**Finding the biaxial strain in the (100) plane that gives SiGeSnN4 (Pm) a target mean nearest-neighbour distance**

The task is to find the biaxial strain in the (100) plane at which SiGeSnN4 (Pm) has a mean nearest-neighbour distance of 1.809 Å, to within 0.001 Å. The mean nearest-neighbour distance is calculated with PBEsol in VASP 6.6.1. We are restricted to runs at -3.6, -2.4, -1.2 and 0 %.

A first run is made at 0 %, and it gives 1.813 Å. It is known that stretching a crystal usually moves its atoms apart. Since the value so far is too high, this points the search toward -2.4 %, and that setting gives 1.804 Å. A straight line through the last two runs reaches the target at about -1.1 %. The nearest available setting is -1.2 %, which gives 1.809 Å. Since this value lies within the tolerance, no further run is needed.